To find which of 11 crystals that contain cadmium has an elastic constant C13 of 89.51 GPa within 3.00 GPa, I calculated the elastic constant C13 for one candidate at a time with PBE in SIESTA.

For each candidate, the formation energy is known from earlier work. The table lists them.

```
candidate           formation energy (eV/atom)
MgZn2CdO4 (P3m1)                       −1.6573
ZnCd2 (I4/mmm)                          0.0807
Ca4Li2CdAg (R-3m)                      −0.1880
HgCdTe2 (R3m)                          −0.3209
CdSn2S3 (P-3m1)                        −0.5798
Mg3Zn2CdSe6 (P3m1)                     −0.9501
CdCuO2 (P-4m2)                         −0.8588
ZrCdO3 (R32)                           −2.4820
CaCdGeSe3 (P-6)                        −0.7116
Cd3HgSeS3 (P3m1)                       −0.5841
Cd2Hg2SO3 (P4/mmm)                     −0.7419
```

Earlier results for crystals that contain cadmium show that those with a higher formation energy mostly have a lower elastic constant C13. That is a useful guide when choosing the next candidate.

First up is Ca4Li2CdAg, with an elastic constant C13 of 14.95 GPa. The result is below the target, so I moved to a crystal with a lower formation energy, namely MgZn2CdO4 (−1.6573 eV/atom). That gives 91.26 GPa. So this crystal is the one, found after two runs.